### Search over strain along [110] under uniaxial stress for a given density of TiRu (CsCl type)

The question addressed here is which strain along [110] under uniaxial stress gives TiRu (CsCl type) a density of 8.49 g/cm³, to within 0.01 g/cm³. Runs are carried out with PW91 in GPAW. The available runs are restricted to -2.4, -1.2, 0, +1.2 and +2.4 %.

The first run, at −2.4 %, gives 8.54 g/cm³. The value so far is too high. Since stretching a crystal usually lowers its density, the next setting lies on the side this indicates, and 0 % gives 8.46 g/cm³. Fitting a straight line to the last two results puts the target at roughly −0.9 %. The closest setting that can be used is −1.2 %, and it gives 8.50 g/cm³. That lies within tolerance of the target of 8.49 g/cm³, and the search stops after three runs.